Using PBE in VASP, I searched for the share of Se replaced by N at which ScSe (rock salt) has a lattice parameter a of 5.0402 Å, within 0.0500 Å. My runs can be set up at 0, 25, 50, 75 and 100 % and nowhere else.

The first run, at 100 %, gives 4.5180 Å. The first run was at an extreme setting and gave a value that was too low. Only settings on one side of it remain, so I continued with 50 %, which gives 5.0617 Å. This is within the tolerance, so I ended the search here. From an interpolation between the runs, I estimate that exactly 5.0402 Å is reached near 52.0 %.